VASP calculations with HSE06 guide the search. The target is an ionisation energy of 4.718 eV for Sn4TeSe3 (single layer), within 0.020 eV. We vary the biaxial strain in its plane. Our data set gives results at 0, +0.75, +1.5 and +2.25 % only.

At 0 % the calculation gives 4.606 eV. With the first run placed at the extreme end of the range and its result too low, the search could only move in one direction. +1.5 % was therefore tried next, giving 4.821 eV. Fit a straight line to the last two points. It predicts the target at about +0.78 %. At +0.75 %, the nearest setting, we obtain 4.716 eV. This lies within the tolerance of the target, so the search ends.